Finding the biaxial strain in the (001) plane that gives Mg3ZnSeS3 (Pmm2) a chosen mean nearest-neighbour distance

Calculations in VASP with PBEsol are used here. They should find the biaxial strain in the (001) plane at which Mg3ZnSeS3 (Pmm2) reaches a mean nearest-neighbour distance of 2.3953 Å, within 0.0006 Å. Only a limited set of settings is available. It consists of -3, -2, -1 and 0 %.

At 0 %, the first run gives 2.4084 Å. Our value is too high. Because stretching a crystal usually moves its atoms apart, the search moves toward −2 %. That run gives 2.4001 Å. Next comes a linear estimate. The last two runs point to about −3.2 %. At −3 %, the closest setting, the result is 2.3954 Å. It meets the tolerance. In total the search took three runs.